Among 13 crystals of space group R3m that contain bromine, I looked for one with a density of 8.091 g/cm³, give or take 0.200 g/cm³. Each candidate was calculated separately with PBEsol in GPAW.

For each candidate, the mean atomic mass is already available:

| candidate | mean atomic mass (u) |
|---|---|
| AgAuBr2 | 116.2 |
| K2WI3Br3 | 98.0 |
| Au2IBr | 150.2 |
| Rb2SI3Br3 | 91.5 |
| RbBrO3 | 42.7 |
| KBrO3 | 33.4 |
| CsYBr2Cl2 | 75.4 |
| Hg2PBr | 128.0 |
| Na2Li2AsBr | 35.8 |
| ZnCdAsBr | 83.2 |
| NaTiBrN | 41.2 |
| CsBrO3 | 52.2 |
| K2TeBr3Cl3 | 61.3 |

What helps here is that, in earlier results for crystals of space group R3m that contain bromine, a higher mean atomic mass has mostly come with a higher density. So the mean atomic mass can guide which one to check.

1. Starting with KBrO3, the calculated density is 3.314 g/cm³.
2. That's below the target. Next is Au2IBr, whose mean atomic mass is higher at 150.2 u, and it gives 8.048 g/cm³.

It's within the tolerance, so this is the one. Total: two runs.